The aim is to find the strain along [001] under uniaxial stress at which KZnF3 (cubic perovskite) reaches a volume per atom of 14.217 Å³, to within 0.010 Å³. We use PBE+D3 calculations, run in CP2K. We can only run the calculation at -2, -1, 0, +1 and +2 %.

At 0 %, the first run gives 14.095 Å³. The value so far is too low. Since stretching a crystal usually gives it more volume, the next setting to try is +1 %, which gave 14.155 Å³. A straight line through the last two runs reaches the target at about +2.0 %. The nearest available setting is +2 %, which gives 14.218 Å³. That is inside the tolerance for a target of 14.217 Å³, so we stop after three runs.